This section searches 14 crystals of space group P3m1 that contain tin for a crystal with a volume per atom of 26.2 Å³, to within 0.6 Å³. Each candidate in turn is calculated in GPAW 26.7.0 with PBEsol. The following table gives the mean atomic mass, known already, for all candidates.

| candidate | mean atomic mass (u) |
|---|---|
| BeSnPbSe3 | 95.3 |
| Cu5Pd4Sn3 | 91.6 |
| PtSi5SnC5 | 42.9 |
| Si4SnC | 40.5 |
| Si3Ge9Sn4 | 75.8 |
| Ge5Sn2Pb | 101.0 |
| Si4GeSn2C5 | 40.2 |
| InSn | 116.8 |
| InCuAgSn | 101.2 |
| Si12Sn3C | 44.1 |
| Ge2SnSe3 | 83.5 |
| GeSn2Pb | 129.3 |
| AuPdSn2 | 135.2 |
| MgSnN2 | 42.8 |

Within crystals of space group P3m1 that contain tin, earlier results show the volume per atom mostly rising as the mean atomic mass does, so that a higher mean atomic mass points to a larger volume per atom. This guides the selection.

For PtSi5SnC5, the first candidate, the calculation gives 12.3 Å³.

The result lies below the target. The next candidate therefore has a higher mean atomic mass, namely GeSn2Pb at 129.3 u, and gives 32.8 Å³.

Fitting a straight line to the last two results gives about 101.5 u as the mean atomic mass for the target. With 101.2 u, InCuAgSn is the nearest candidate left, and it comes out at 20.7 Å³.

A straight line through the last two results puts the target at a mean atomic mass of about 114.0 u. Of the crystals left, InSn comes nearest, at 116.8 u, and gives 25.9 Å³.

The crystal sought is therefore this one, found within the tolerance of the target after four runs.